# Tuning the band gap of Si3N4 (P31c) by adjusting the biaxial strain in the (0001) plane

The aim here is to find the biaxial strain in the (0001) plane at which Si3N4 (P31c) has a band gap of 4.78 eV, give or take 0.03 eV, using calculations with PBE in GPAW. Only certain settings are open to the calculations here, namely -1.5, -0.75, 0, +0.75 and +1.5 %.

At 0 %, the starting point, the result is 4.66 eV. This is below the target, but one run alone cannot say in which direction to move. A second run at -1.5 % gives 4.94 eV. A straight line through the last two runs reaches the target at about -0.64 %. The nearest available setting is -0.75 %, which gives 4.80 eV. That is within the tolerance, so the search stops here.